## A scan over the strain along [110] under uniaxial stress to reach a wanted phonon-limited hole mobility at 300 K along the stress for MgSe (rock salt)

For MgSe (rock salt), we look for the strain along [110] under uniaxial stress at which the phonon-limited hole mobility at 300 K along the stress comes to 62.02 cm²/(V s) within 3.00 cm²/(V s). All runs use PBEsol and are done in Quantum ESPRESSO. For the mobility, the bands were fitted to HSE06 in VASP, and the electron–phonon couplings come from a GGA in Quantum ESPRESSO. Runs can be done at -1.5, 0, +1.5 and +3 %, but not at any setting in between or beyond.

A first calculation at 0 % yields 23.87 cm²/(V s). Since the result is too low and the direction is not yet known, we make a second run at −1.5 %. The result is 61.40 cm²/(V s). That falls close enough to 62.02 cm²/(V s), and the search is done.